The aim is to find which of 14 crystals that contain sulfur has a transverse speed of sound of 3.4 km/s, to within 0.1 km/s. The transverse speed of sound is calculated for one candidate at a time with PET-OMat-S in UPET. The volume per atom of each candidate is known from earlier calculations and is listed below.

```
candidate	structure	volume per atom (Å³)
Mg5Se2S3	R3m	24.58
Pb10TeSeS8	P-1	28.15
HfSiS	P4/nmm	16.72
AlAgTeS	I2_12_12_1	26.27
KSbSO2	P4mm	19.52
Mg3ZnSe3S	R3m	25.14
GaCuSeS	Cc	20.77
Mg8Te3Se4S	P3m1	29.09
SnPb3Te2S2	P4/mmm	31.10
NaAlHg2S4	I-42m	25.05
Sn4TeS3	Pm-3m	27.20
Cd10Te3Se5S2	Pm	30.96
LiInS2	I-42d	23.33
Ni3SO6	R3	9.38
```

The choice is guided by earlier results for crystals that contain sulfur, in which a larger volume per atom usually accompanies a lower transverse speed of sound. A first calculation, for Mg5Se2S3, returns 2.6 km/s. This is too low, so a crystal with a smaller volume per atom comes next: HfSiS, whose volume per atom is 16.72 Å³. It gives 3.4 km/s. That matches the target of 3.4 km/s to within tolerance, so this crystal is the one sought, found after two runs.